**Screening crystals of two elements for a chosen c-axis Drude plasma energy**

Runs with PBE+D3(BJ) in VASP 6.6.1 are used to find a crystal with a c-axis Drude plasma energy of 1.2 eV, within 0.1 eV. There are 12 crystals of two elements to choose from, and they are calculated one at a time. Previous calculations provide the Fermi velocity of all candidates. The table below lists them.

```
candidate	structure	mean Fermi velocity (×10⁵ m/s)
CaSi2	R-3m	4.05
NbTe2	R3m	2.53
ScCl	R-3m	0.93
FeS	P4/nmm	3.11
MoCl	R-3m	2.37
TiSe2	CdI2 type	4.20
LaI2	I4/mmm	4.31
TaSe2	R-3m	5.32
InAg	WC type	11.72
NbO2	R3m	2.24
TaSe2	CdI2 type	5.71
TaO2	R-3m	3.12
```

The choice of candidates is guided by earlier results. For crystals of two elements, those with a higher Fermi velocity mostly have a higher c-axis Drude plasma energy.

1. The search starts with TaO2. The result is 1.9 eV.
2. The result is too high. So the search turns to a lower Fermi velocity. The choice is NbO2, at 2.24 ×10⁵ m/s. Its result is 0.5 eV.
3. The straight line through the last two results points to a Fermi velocity of about 2.68 ×10⁵ m/s. The next candidate is NbTe2, at 2.53 ×10⁵ m/s. Its value is 0.8 eV.
4. Too low a value calls for a higher Fermi velocity. The next candidate is FeS, at 3.11 ×10⁵ m/s. The result is 1.2 eV.

The result matches the target of 1.2 eV within the tolerance. The search ends with this crystal.